The task: find the biaxial strain in the (0001) plane at which Si8Ge3Sn (P3m1) has a density of 3.460 g/cm³, to within 0.010 g/cm³. We compute with MACE-MPA-0 in MACE. The set of possible settings consists of -2.4, -1.2, 0, +1.2 and +2.4 % and nothing in between.

We begin with +2.4 %. The result is 3.356 g/cm³. We know that stretching a crystal usually lowers its density. With the current value too low, this points to +1.2 %, which yields 3.419 g/cm³.

The last two runs, joined by a straight line, reach the target near +0.4 %. The run at 0 %, the nearest setting, returns 3.483 g/cm³. The target 3.460 g/cm³ lies between the results for 0 % and +1.2 %, which are neighbouring settings, but neither result falls within the tolerance. The closest is 0 %, with 3.483 g/cm³. A straight line between the two results reaches the target at about +0.4 %.